**Identifying a crystal with a specified band gap among crystals that contain hydrogen**

The question is which of 11 crystals that contain hydrogen has a band gap within 0.070 eV of 1.451 eV. TASK calculations in VASP are done for one candidate at a time. Structural relaxation had been carried out beforehand with r2SCAN+D3(BJ).

The table lists the mean atomic mass of the candidates, which is already available.

```
candidate          mean atomic mass (u)
H11C19 (P2_1/c)                    7.98
H2C9S2N2Cl2 (P-1)                 16.07
H4C8N (P-1)                        8.78
TeH5C9ClO (P-1)                   17.19
H4C5 (P2_1/c)                      7.12
CuH4Cl2O2 (Pmna)                  18.94
H5C9Cl (P-1)                       9.91
H3C3S (P2_1/c)                    10.16
Te2H3C4NO (P-1)                   30.57
HC2 (P2_1/c)                       8.34
H5C9SClO (P-1)                    11.57
```

Among crystals that contain hydrogen, a higher mean atomic mass has mostly gone together with a smaller band gap in earlier results, and the choice was made accordingly.

The first candidate is H4C5, with a band gap of 3.621 eV.

Because the result is too high, CuH4Cl2O2 is calculated next, as its mean atomic mass of 18.94 u is higher. It gives 1.298 eV.

A straight line through the last two results puts the target at a mean atomic mass of about 18.16 u. Of the candidates left, TeH5C9ClO comes nearest, with 17.19 u, and it gives 1.124 eV.

This result for TeH5C9ClO does not follow the rule of thumb, as it is further from the target. Other factors besides mean atomic mass must matter. Because the result is too low, H2C9S2N2Cl2 is calculated next, as its mean atomic mass of 16.07 u is lower. It gives 1.423 eV.

The search ends here, as this crystal fits the target. In total, four runs were made.